Which of the films with (11-20) faces has the wanted surface energy

We search 9 films with (11-20) faces for a surface energy of 2.145 J/m², within 0.080 J/m², calculating one candidate at a time with PBE in Quantum ESPRESSO.

Each candidate has already had its mean nearest-neighbour distance calculated, and these earlier results are summarised below.

```
candidate         crystal structure   film  mean nearest-neighbour distance (Å)
BN(11-20)                  wurtzite  7.7 Å                                 1.50
CsK3Cl4(11-20)                 R-3m  4.6 Å                                 3.04
Hg2PBr(11-20)                   R3m  4.3 Å                                 2.48
TiAs(11-20)                P6_3/mmc  9.1 Å                                 2.50
NaCrSeS(11-20)                  R3m  5.5 Å                                 2.49
Nb2MoCN2(11-20)               P-6m2  4.4 Å                                 2.09
Mg2ZnCdO4(11-20)               P3m1  8.4 Å                                 1.98
Al3Ga2As5(11-20)                R3m  4.1 Å                                 2.42
HfAlN2F(11-20)                P-6m2  6.6 Å                                 1.84
```

Among films with (11-20) faces, a larger mean nearest-neighbour distance has mostly gone together with a lower surface energy in earlier results. This trend, which we apply only within films with (11-20) faces, guides our choice.

The search starts with HfAlN2F(11-20), for which the result is 0.915 J/m². As this falls short, the next choice is BN(11-20), whose mean nearest-neighbour distance of 1.50 Å is smaller, and its result is 2.189 J/m². This crystal satisfies the target of 2.145 J/m², which ends the search.